The density of states near the Fermi level of 8 crystals of space group P4mm is calculated one by one with PBEsol (ABINIT 10.8.3) until one reaches 0.345 states/eV per atom within 0.009 states/eV per atom.

Candidates with their known mean atomic mass:

```
candidate	mean atomic mass (u)
Ti2Al3IrRu4	77.32
GaInSbAs	95.31
Al3PtRhRu	80.00
Al3NiPtRh	72.94
Al3PtRhIr	95.19
HfTi2NbN4	52.89
GaInSbP	84.32
Hf2TiVN4	63.98
```

Guide for the search: in earlier results for crystals of space group P4mm, density of states near the Fermi level mostly falls as mean atomic mass rises, a higher mean atomic mass going with a lower density of states near the Fermi level. Run 1, HfTi2NbN4: density of states near the Fermi level 0.395 states/eV per atom. Above target. The next candidate, Al3NiPtRh, has a higher mean atomic mass of 72.94 u and returns 0.365 states/eV per atom. Linear estimate puts the mean atomic mass at about 86.31 u, so GaInSbP (84.32 u) is next. It gives 0.344 states/eV per atom. Accepted as the crystal looked for. Total: three runs.